Search over biaxial strain in the (0001) plane for a prescribed in-plane stress of ZrSi (NiAs type)

This search determines the biaxial strain in the (0001) plane that brings the in-plane stress of ZrSi (NiAs type) to 2.2 GPa, within 0.2 GPa. Calculations use PBEsol and are performed in Quantum ESPRESSO. Runs are available only at the following settings: -1.6, -0.8, +0.8 and +1.6 %.

The first run is made at -1.6 % and gives -2.1 GPa. Because more stretching needs more tensile stress, and the value obtained so far is too low, the search moves to +0.8 %. This run gives 1.1 GPa.

Assuming a linear dependence between the last two runs gives +1.63 %. The closest setting available, +1.6 %, yields 2.2 GPa. The tolerance is met. No further runs are made.